At what biaxial strain in the (111) plane does the density of Rb2ScAgBr6 (Fm-3m) come to 3.945 g/cm³, within 0.008 g/cm³? The runs below, done with PBE in ABINIT, answer this. Keep in mind that we can run it at 0, +1.5, +3 and +4.5 %, and at no other setting.

The first setting tried was +1.5 %, and it gave 3.893 g/cm³. Up to now the value is too low. It is known that stretching a crystal usually lowers its density. Following that, the search moves on to 0 %, where the result is 3.948 g/cm³. This result is close enough to 3.945 g/cm³, so no further runs are needed. The search took two runs in total. Interpolating between the runs, exactly 3.945 g/cm³ would be reached at about +0.08 %.